The strain normal to the plane of Ni3PdSi2Ge2 (Pm) depends on the biaxial strain in the (010) plane. We seek the setting that gives -2.487 %, within 0.200 %, using calculations with PBE in the unnamed code. Calculations are available only at the following settings: -1.5, -0.75, +0.75 and +1.5 %.

The first run, at -1.5 %, gives 1.860 %. Because a crystal that is stretched in a plane usually gets thinner across it, a result that is too high tells us on which side of the current setting to look. The next run uses +0.75 % and yields -1.076 %. A linear estimate from the last two results places the target near +1.83 %. We therefore run at +1.5 %, the nearest setting available, and obtain -2.383 %. This agrees with the target within the tolerance, and the search concludes.